At what biaxial strain in the (010) plane does the density of Al2GaIn2P5 (Cm) come to 3.668 g/cm³? A result within 0.006 g/cm³ is accepted, and each run is made with GFN1-xTB in tblite. The settings at which a calculation may be performed are restricted to -3, -2, -1 and 0 %.

A starting value of 3.622 g/cm³ is obtained at 0 %. The next setting is fixed by the observation that stretching a crystal usually lowers its density. As the present value is too low, the run is made at −1 %. It gives 3.666 g/cm³. This value is accepted, as it lies within the tolerance of the target.